At what pressure does the band gap of Li2Te (antifluorite) come to 2.99 eV, within 0.01 eV? Calculations with HSE06@PBE in GPAW answer this. For the geometry, we relied on structures that had already been relaxed with PBEsol. The available settings are limited to 0, 1.5, 3 and 4.5 GPa.

At 0 GPa, the first calculation yields 3.11 eV. The first run already used a setting at one end of the range, and its result came out too high. That leaves only the settings on one side, so the next run uses 3 GPa, which gives 2.99 eV. The result falls within the tolerance, so the search is finished after two runs.